**Tuning the minimum direct gap of Mg3AsP (Cmme) by strain along [001] under uniaxial stress**

Calculations with PBEsol, done in GPAW, are used to find the strain along [001] under uniaxial stress at which the minimum direct gap of Mg3AsP (Cmme) comes to 0.626 eV, within a tolerance of 0.006 eV. For reference, the available settings are -2.4, -1.2, 0, +1.2 and +2.4 %, and no others.

At -2.4 %, the first calculation yields 0.639 eV. A value above the target at the outermost setting leaves settings on one side only. The next, -1.2 %, yields 0.610 eV. The search stops here with no setting found. The target of 0.626 eV falls between the results for the neighbouring settings -2.4 % and -1.2 %, but both miss the tolerance. The closest result is 0.639 eV, for -2.4 %. Between them, a straight line reaches the target at about -1.9 %.